The question was at which strain along [100] under uniaxial stress the minimum direct gap of AlGa2SbAs2 (Imm2) would be 0.420 eV, with a tolerance of 0.005 eV. It was answered by runs with PBEsol in GPAW. The available settings were limited to 0, +0.75, +1.5 and +2.25 %, and no runs were made at other values.

The first run, at +1.5 %, gave 0.356 eV. With the result too low and no direction yet known, the next run was placed at +0.75 %. It gave 0.389 eV. The straight line through the two most recent results crossed the target near +0.05 %. At 0 %, the nearest available setting, the result was 0.422 eV. This met the tolerance, and the search stopped after three runs.